Which pressure gives CrB2 (P6/mmm) a volume per atom of 7.435 Å³? A result within 0.020 Å³ counts as a hit. Runs are made with PBE in Quantum ESPRESSO. The calculations can be done only at 0, 4, 8 and 16 GPa.

We begin with 0 GPa. This gives 7.668 Å³. The result so far is too high. We know that pressure lowers the volume per atom. So the next run uses 8 GPa. It gives 7.423 Å³. This value is close enough to the target. No further runs are needed.